Using PET-OMat-S in UPET, I calculate the density of 15 crystals that contain silicon one at a time until one gives 8.3 g/cm³ within 0.2 g/cm³.

Each candidate's mean atomic mass is known beforehand and appears below.

```
candidate    structure  mean atomic mass (u)
Co4RuSi10       I4/mmm                  41.2
Ni7RuSi4          C2/m                  52.0
Ti2Co3PtSi2         Pm                  65.5
Zr2TiVSi4         Pmm2                  49.2
Si2Ge5Sn            Cm                  67.3
ZrHfRu4Si4      P4/mmm                  78.6
Ti2CoNiSi2      P2_1/m                  44.9
NiPdIrRuSi8       P2/m                  56.9
Si3Ge5              Pm                  55.9
Li18Si3Pb5        P3m1                  47.9
LaFe2Si2        I4/mmm                  61.4
CoPtRuSi6         Imm2                  58.2
ZrHf2TiSi4        Pmmm                  76.1
ZrHf3Si4          Pmm2                  92.4
VFeCoSi          F-43m                  48.5
```

For crystals that contain silicon, a higher mean atomic mass has mostly gone with a higher density in earlier results, and this guided my choice.

Starting with Co4RuSi10, I obtain a density of 5.1 g/cm³. Since the value is below the target, I choose Si2Ge5Sn, whose mean atomic mass is higher at 67.3 u. Its result is 4.6 g/cm³. The result for Si2Ge5Sn moved away from the target, against the rule of thumb, so the mean atomic mass is not all that counts. I continue the search. Since the value is below the target, I choose ZrHf3Si4, whose mean atomic mass is higher at 92.4 u. Its result is 8.6 g/cm³. That is too high, so I take a crystal with a lower mean atomic mass next: ZrHfRu4Si4, with 78.6 u. It gives 8.4 g/cm³. This crystal meets the target of 8.3 g/cm³, which ends the search.